Target: a formation energy of 0.974 eV/atom ± 0.040 eV/atom, among 8 crystals that contain germanium. Each formation energy is calculated individually with PBEsol in VASP 6.6.1.

The mean atomic mass is available for each candidate beforehand:

| candidate | mean atomic mass (u) |
|---|---|
| HfGe3Pb5C3 (P3m1) | 122.4 |
| Ge2SnSe3 (P4/mmm) | 83.5 |
| Zr3SiGe2N8 (Pm) | 39.9 |
| Si5Ge3 (Amm2) | 44.8 |
| VGe2 (P6_222) | 65.4 |
| Mg2GeSnO6 (C2/m) | 33.6 |
| Si3Ge4Pb (R3m) | 72.7 |
| Ge2Sb2Te4Se (Cm) | 108.7 |

Previous results for crystals that contain germanium show mean atomic mass and formation energy rising together in most cases, with a higher mean atomic mass usually paired with a higher formation energy. This guides the selection.

The search begins with VGe2, whose formation energy is -0.265 eV/atom.

The value falls short. HfGe3Pb5C3, with a higher mean atomic mass of 122.4 u, is tried next and gives 0.976 eV/atom.

The search ends with HfGe3Pb5C3, at 0.976 eV/atom against a target of 0.974 eV/atom, after two runs.